Strain along [100] under uniaxial stress as a control on the uniaxial stress of La3NbO7 (Cmcm)

I now ask what strain along [100] under uniaxial stress brings the uniaxial stress of La3NbO7 (Cmcm) to -1.774 GPa, allowing a tolerance of 0.400 GPa. To find out, I carried out a series of PET-MAD-S 1.6 calculations in UPET. Calculations are available only at the following settings: -2.4, -1.2, +1.2 and +2.4 %.

The run at +1.2 %, with which I began, gives 1.934 GPa. The value so far is too high. Since more stretching needs more tensile stress, I move to -1.2 %, which gives -1.880 GPa.

This meets the target of -1.774 GPa within the tolerance, which concludes the search. Interpolation between the calculated points places exactly -1.774 GPa at approximately -1.13 %.